**Tuning the mean nearest-neighbour distance of In2O3 (Pbcn) by share of In replaced by Y**

Which share of In replaced by Y gives In2O3 (Pbcn) a mean nearest-neighbour distance of 2.1753 Å, within 0.0040 Å? Runs with PBEsol in the unnamed code settle it. The available settings are 0, 25, 62.5, 75 and 100 %, and no others.

The run at 25 % comes first and returns 2.1537 Å. Too low. With a single point the direction is unknown, so we try 75 %, which gives 2.1945 Å. The linear estimate from the last two runs is about 51 %, so the next run is at 62.5 %, the closest available setting: 2.1777 Å. The result is close enough to 2.1753 Å, and the search ends here.